**The volume per atom of SiC (P6_3mc) and the biaxial strain in the (10-10) plane needed to reach a given value**

Our aim is to find the biaxial strain in the (10-10) plane at which SiC (P6_3mc) has a volume per atom of 10.8 Å³, within 0.1 Å³. To this end we carry out a series of r2SCAN+D3(BJ) calculations in the unnamed code. In answering this, we are restricted to the settings at which a run can be made, namely -3, -1.5, 0, +1.5 and +3 %.

The first run, at 0 %, gives 10.2 Å³. We know that stretching a crystal usually gives it more volume. With the current value too low, this points us toward +3 %, and the run there gives 10.8 Å³. That falls within the tolerance, so no further runs are needed, and the search is complete after two runs.